## Ba2LaRuO6 (P-1): the pressure that gives a chosen volume per atom

The question here is the pressure at which the volume per atom of Ba2LaRuO6 (P-1) comes to 15.16 Å³, within 0.07 Å³. It is answered by calculations with r2SCAN+D3(BJ)-ATM in the unnamed plane-wave code. Calculations can be done at 0, 4, 8 and 16 GPa and at no other setting.

The first value, obtained at 0 GPa, is 15.59 Å³. It is known that pressure lowers the volume per atom. With the current value too high, the search continues at 8 GPa, which yields 14.78 Å³.

A straight line through the last two runs reaches the target at about 4.2 GPa. The nearest setting available is 4 GPa, which gives 15.15 Å³. With this value the target of 15.16 Å³ is met, and no further run is needed.